We seek the pressure that brings the lattice parameter a of Ni2PdRuSi2Ge2 (Pm) to 6.05 Å, within 0.01 Å, using PBE calculations in the unnamed plane-wave code. Runs can be made only at 0, 5, 10 and 20 GPa.

The first run is at 10 GPa and gives 6.12 Å.

The value so far is too high. Since pressure usually shortens the lattice parameters, the next setting is 20 GPa, on the side this indicates. It gives 6.05 Å.

This is within the tolerance, and the search ends.